In this part I wanted to find out at which biaxial strain in its plane the mean nearest-neighbour distance of CrCl3 (single layer) reaches 2.3704 Å, within 0.0020 Å. To answer this I ran calculations with SevenNet-l3i5 in SevenNet 0.13.0. I could only run the calculations at -1.5, 0, +1.5 and +3 %.

I began with a run at 0 %, which gave 2.3605 Å. The value so far was too low. Since stretching a crystal usually moves its atoms apart, I moved to +3 %, which gave 2.3816 Å. I drew a straight line through my last two results, which crosses the target near +1.4 %. The nearest setting available was +1.5 %, giving 2.3705 Å. That is close enough to the target of 2.3704 Å, and the search ended after three runs.